For HfWSiC (R3m), the biaxial strain in the (0001) plane is sought that gives a density of 12.086 g/cm³, with a tolerance of 0.010 g/cm³. All runs use PBEsol in VASP 6.6.1. The protocol allows calculations at -1.6, -0.8, 0, +0.8 and +1.6 % and at no intermediate or further settings.

The first run is made at +0.8 % and gives 11.860 g/cm³. The current result is too low. It is known that stretching a crystal usually lowers its density, so the search moves to -0.8 %, where the value is 12.007 g/cm³. A straight line through the last two runs reaches the target at about -1.66 %. The nearest available setting is -1.6 %, which gives 12.082 g/cm³. This is within the tolerance, and the search ends.